## Which of the crystals of space group P-62m has the wanted density

Our goal is a density of 1.570 g/cm³, within 0.100 g/cm³, among 9 crystals of space group P-62m. We run PBE in the unnamed code on one candidate at a time. The table below lists the mean atomic mass of each candidate, which is already known.

\begin{tabular}{lr}
\hline
candidate & mean atomic mass (u) \\
\hline
Sc2As & 54.9 \\
MoTe5 & 122.3 \\
SiSn5 & 103.6 \\
Mg3Zr2CuSi3 & 44.8 \\
CoW2 & 142.2 \\
Sr3Ti2O3 & 50.8 \\
GaH6 & 10.8 \\
Zr3C2 & 59.5 \\
TiSe3 & 71.2 \\
\hline
\end{tabular}

For crystals of space group P-62m, earlier results suggest that the mean atomic mass and the density rise together: a higher mean atomic mass mostly means a higher density. The choice of candidate follows this rule.

Our first candidate, Sr3Ti2O3, gives a density of 3.378 g/cm³. The value is above the target, so we go to a lower mean atomic mass. Mg3Zr2CuSi3, with 44.8 u, gives 4.169 g/cm³. The result for Mg3Zr2CuSi3 breaks the rule of thumb, a reminder that the mean atomic mass is not the only factor. The search continues. To bring the result down, we choose GaH6, whose mean atomic mass of 10.8 u is lower. Its result is 1.620 g/cm³. This is the crystal we were looking for, so the search stops here.